Searching crystals that contain germanium for a target density

Which of 14 crystals that contain germanium has a density of 6.05 g/cm³, within 0.20 g/cm³? The density is calculated for one candidate at a time with rSCAN in VASP 6.6.1.

For every candidate, the mean atomic mass is known in advance:

```
candidate          mean atomic mass (u)
Ge3Sn (P3m1)                         84
AuGe4 (Ccce)                         97
Hf2GeSnO8 (Cmm2)                     56
Si4GeSn (I-4m2)                      51
Nb2GeC (P6_3/mmc)                    68
Hf3Ge3N8 (R-3m)                      62
V3Ge (Pm-3n)                         56
SiGe (Iba2)                          50
ZnGeN2 (P3m1)                        42
NiSiGe (P4/nmm)                      53
Hg4GeS6 (Cc)                         97
Ta2NbGe6 (C222)                      99
GeBiSbTe4 (I-4m2)                   131
PdIrGe (P4/nmm)                     124
```

Previous work on crystals that contain germanium shows that their mean atomic masses and densities mostly increase together, which guides the selection.

First comes PdIrGe, whose density is 13.06 g/cm³. This is too high, so a crystal with a lower mean atomic mass is next: ZnGeN2, with 42 u. It gives 5.98 g/cm³. Its value matches the target of 6.05 g/cm³ within the tolerance, so this is the crystal the search looked for.